Let us find the share of O replaced by N at which Cu2O (Pn-3m) reaches a lattice parameter a of 4.229 Å, to within 0.001 Å. We try settings one at a time, calculating each with UPET at the PET-MAD-S 1.6 level. Only the settings 0, 6.25, 12.5 and 25 % are open to us, so we work with these.

At 6.25 %, the first calculation gives 4.238 Å.
Since the result is too high and one point says nothing about the trend, we also try 25 %. This gives 4.229 Å.
That is close enough to the target of 4.229 Å, and we can stop.